Here the question was which of 12 crystals of three elements reaches a band gap of 4.88 eV, to within 0.20 eV. The candidates were done one after another with WC in Elk. Before these calculations, the structures were relaxed with PBE, which is a different method from the one used for the values here.

The table below gives the mean atomic mass of each candidate, which was known in advance.

| candidate | mean atomic mass (u) |
|---|---|
| In3As2P (I-4m2) | 87.55 |
| Pd3IrSi4 (P4mm) | 77.98 |
| BaBrF (P4/nmm) | 78.74 |
| Zr3HfO8 (P-4m2) | 48.35 |
| SiGeO4 (Cmmm) | 27.45 |
| Mg2SeS (P4/mmm) | 39.91 |
| AlInAs2 (P-4m2) | 72.91 |
| BiSbO4 (Cmmm) | 65.79 |
| Fe2SeS (C222) | 55.68 |
| TiNbSi2 (P-6m2) | 49.24 |
| YAlO3 (R-3c) | 32.78 |
| Na4BrCl3 (I4/mmm) | 34.78 |

The choice is guided by earlier results for crystals of three elements: in those, a higher mean atomic mass mostly came with a smaller band gap.

I started with AlInAs2, which gives 0.38 eV.

This is less than the target, which points toward a lower mean atomic mass. YAlO3, with 32.78 u, gives 5.01 eV.

This crystal is the answer, since its result is within the tolerance of the target.